Adjusting biaxial strain in the (010) plane to bring MgSiO3 (C2/c) to a target minimum direct gap

I search for the biaxial strain in the (010) plane that gives MgSiO3 (C2/c) a minimum direct gap of 4.66 eV (tolerance 0.01 eV), calculating with vdW-DF-cx in SIESTA. The geometries come from an earlier relaxation with PBE. I can only run the calculations at -1, -0.5, 0, +0.5 and +1 %.

Starting point: 0 %, giving 4.69 eV. Too high. With a single run I cannot tell the direction, so I make a second run at -0.5 %, which gives 4.71 eV. The last step went the wrong way. At +0.5 %, on the opposite side, I get 4.66 eV. That is inside the tolerance, and I need no further runs.